Which of 14 crystals that contain scandium has a mean nearest-neighbour distance of 2.258 Å, within 0.030 Å? To find out, I calculated the mean nearest-neighbour distance for one candidate at a time. I used PET-MAD-S 1.6 in UPET 0.3.1. The mean atomic mass is already known for every candidate. It is listed in the table below.

```json
[
  {"candidate": "Sc2Sb2Te5Se (Pm)", "mean atomic mass (u)": 105.0},
  {"candidate": "KScF4 (I-4m2)", "mean atomic mass (u)": 26.7},
  {"candidate": "ScTaInC (P3m1)", "mean atomic mass (u)": 88.2},
  {"candidate": "Lu2ScAl9 (P-3m1)", "mean atomic mass (u)": 53.1},
  {"candidate": "ScHfV2W2 (Imm2)", "mean atomic mass (u)": 115.5},
  {"candidate": "Y2ScInN4 (R-3m)", "mean atomic mass (u)": 49.2},
  {"candidate": "Lu2ScGa9 (P-3m1)", "mean atomic mass (u)": 85.2},
  {"candidate": "YScAg2H8 (I-4)", "mean atomic mass (u)": 29.8},
  {"candidate": "YScAs2 (P4/mmm)", "mean atomic mass (u)": 70.9},
  {"candidate": "ScTi5 (P-62m)", "mean atomic mass (u)": 47.4},
  {"candidate": "KSc2AgSe4 (P2/m)", "mean atomic mass (u)": 69.1},
  {"candidate": "ScInO3 (R3c)", "mean atomic mass (u)": 41.6},
  {"candidate": "YSc2InN4 (C2/m)", "mean atomic mass (u)": 43.7},
  {"candidate": "Sc5Al3N8 (R-3m)", "mean atomic mass (u)": 26.1}
]
```

Among crystals that contain scandium, a higher mean atomic mass mostly goes with a larger mean nearest-neighbour distance. This is known from earlier results. It helps us choose the next candidate. For the first run, I chose KScF4. Its calculated mean nearest-neighbour distance is 2.046 Å. Since the value is too low, the search moves to a higher mean atomic mass. The next candidate is ScInO3, with 41.6 u. It gives 2.078 Å. The last result is below the target. So I looked for a higher mean atomic mass. Y2ScInN4 has a mean atomic mass of 49.2 u and gives 2.349 Å. A linear estimate from the last two results gives a mean atomic mass of about 46.6 u. The closest remaining candidate is ScTi5, at 47.4 u. Its result is 2.902 Å. With ScTi5, the search moved in the wrong direction. This goes against the rule of thumb. Other things besides the mean atomic mass must matter. The next step follows. Since the value is too high, the search moves to a lower mean atomic mass. The next candidate is YSc2InN4, with 43.7 u. It gives 2.276 Å. This crystal meets the target. No further candidates need to be checked.